We search 12 crystals that contain barium for one with an elastic constant C33 of 76 GPa, allowing 10 GPa either way. Each candidate is calculated on its own, with MACE-MPA-0 in MACE.

Each candidate's formation energy is known from earlier calculations, as shown in this table:

```
candidate            formation energy (eV/atom)
Ba3Ru2SnO9 (P-3m1)                      −1.9883
Ba2Zr3PbO9 (P4/mmm)                     −3.0998
BaCaZn2Ge2 (P-6m2)                      −0.4965
Ba2ZnHgO4 (P4/mmm)                      −1.8683
Ba3Ta2PbO9 (P-3m1)                      −2.8490
Ba2HfNbO6 (P4/mmm)                      −3.2044
BaBe2As2 (I4/mmm)                       −0.6185
BaTiAl2O6 (R-3)                         −3.1249
BaSrMg4Bi4 (P-3m1)                      −0.6000
BaNi2AsP (P4mm)                         −0.6531
BaSrCuTeO2 (P4/mmm)                     −1.8014
Ba2HfTiO6 (P4/mmm)                      −3.3645
```

Earlier results tell us something useful about crystals that contain barium: when the formation energy is higher, the elastic constant C33 is mostly lower. This guides which candidate we pick.

We start with Ba2ZnHgO4. Its elastic constant C33 comes out as 88 GPa. We are above the target, which points to a higher formation energy. The next candidate is BaSrCuTeO2, with a formation energy of −1.8014 eV/atom, and it gives 82 GPa. That is the crystal we wanted. The search ends here.